This section searches 12 single layers that contain tellurium for one with an ionisation energy of 4.21 eV, to within 0.05 eV. Candidates are calculated one at a time with PBE in CP2K 2026.2. All structures entering these calculations had previously been relaxed with PBEsol.

Earlier calculations give the band gap for each candidate, as shown in the following table.

| candidate | band gap (eV) |
|---|---|
| WGeTe3 | 0.15 |
| Bi6Te6Se2S | 0.96 |
| MoTe2 | 1.21 |
| Bi2Te2S | 1.02 |
| Bi2Te2Se | 0.93 |
| Bi6Te6SeS2 | 0.99 |
| Al4Te2SeS | 1.68 |
| Ga2In4TeSe5 | 1.18 |
| Sc6Te2Se3S4 | 1.23 |
| WTe2 | 1.22 |
| Al7GaTe4Se4 | 1.53 |
| CrGeTe3 | 0.28 |

The choice was guided by a trend seen in earlier results for single layers that contain tellurium, namely that a larger band gap mostly comes with a higher ionisation energy.

Starting with CrGeTe3, the calculated ionisation energy is 4.75 eV. With the result too high, WGeTe3 is chosen next for its smaller band gap of 0.15 eV. It gives 4.23 eV. Since this lies within the tolerance, the crystal in question is the one sought, and the search stops after two runs.